Calculations with SevenNet-l3i5 in SevenNet 0.13.0, one candidate at a time, should find which of 11 crystals of space group P4mm has a Debye temperature of 111.2 K within 6.0 K. The following table collects the mean nearest-neighbour distance of the candidates, as earlier calculations give it.

| candidate | mean nearest-neighbour distance (Å) |
|---|---|
| Al3NiRhRu | 2.56 |
| CeYCu4Si2Ge2 | 2.53 |
| CsRbClF | 2.96 |
| ScTaFeRu | 2.67 |
| ZrTiNb2N4 | 2.17 |
| TiAlPtW | 2.69 |
| BaTaNO2 | 2.16 |
| Zn2Fe3Co3C2 | 2.01 |
| SrTaNO2 | 2.12 |
| CsNbO3 | 2.15 |
| CaTaNO2 | 2.05 |

The choice follows a trend from earlier results for crystals of space group P4mm: those with a larger mean nearest-neighbour distance mostly have a lower Debye temperature.

Starting with Zn2Fe3Co3C2, we find a Debye temperature of 395.9 K. A larger mean nearest-neighbour distance should bring the value down, so we try CsRbClF (2.96 Å) and find 111.8 K. After two runs, CsRbClF gives 111.8 K and meets the target of 111.2 K.